### Screening yttrium-doped crystals that contain oxygen for a chosen change in volume per atom

The aim was to find, among 10 yttrium-doped crystals that contain oxygen, one whose change in volume per atom is 3.7 % to within 0.2 %. I used r2SCAN in the unnamed code and calculated one candidate at a time.

For each candidate, the distance to the site's neighbours is already known from earlier calculations. I collect these values in the following table.

| candidate | crystal structure | defect | mean distance to neighbours (Å) |
|---|---|---|---|
| La2Ti2O7 | Cmc2_1 | Y-doped, cell of 44 atoms | 2.6890 |
| BaTiO3 | Amm2 | Y-doped, cell of 40 atoms | 2.7515 |
| BaCaW2O8 | I-4 | Y-doped, cell of 48 atoms | 2.4343 |
| Ba5Ta4O15 | P-3m1 | Y-doped, cell of 24 atoms | 2.7735 |
| BaSb2O6 | P-31m | Y-doped, cell of 54 atoms | 2.4627 |
| CuScO2 | P6_3/mmc | Y-doped, cell of 32 atoms | 2.2323 |
| CaSc2O4 | Cmcm | Y-doped, cell of 42 atoms | 2.3384 |
| Zr3HfO8 | I-42m | Y-doped, cell of 48 atoms | 2.2490 |
| MgVO2 | C2/m | Y-doped, cell of 32 atoms | 2.2595 |
| MgZnO2 | Pmc2_1 | Y-doped, cell of 32 atoms | 2.1488 |

For yttrium-doped crystals that contain oxygen, earlier results indicate that a larger distance to the site's neighbours mostly goes with a smaller value of change in volume per atom, and I chose the candidates with this in mind. The first candidate is Y-doped MgVO2, and its change in volume per atom comes out as 3.2 %. That is too low, so I turned next to a crystal with a smaller distance to the site's neighbours: Y-doped CuScO2, whose distance to the site's neighbours is 2.2323 Å. It gives 2.5 %. The rule of thumb failed for Y-doped CuScO2, whose result moved away from the target. The distance to the site's neighbours is not the only factor, so I went on with the search. Since the result is too low, the next candidate has a smaller distance to the site's neighbours. I chose Y-doped MgZnO2 (2.1488 Å), which gives 3.7 %. This is the crystal sought, with a value that matches 3.7 % within the tolerance.